We want the share of Ge replaced by Si at which Ge (Cmcm) has a mean nearest-neighbour distance of 2.4275 Å, within 0.0030 Å. To find it, runs are made with PET-OMat-S in UPET. Runs are possible at 0, 25, 50, 87.5 and 100 % and at no other settings.

The search starts at 100 %. The result there is 2.3632 Å. With the first run already at an end of the range and its value too low, there was just one direction left to go. Moving that way to 50 % gave 2.4208 Å. We are closer but not yet there. A run further on, at 25 %, yields 2.4275 Å. That is close enough to the target to count, and the search ends here.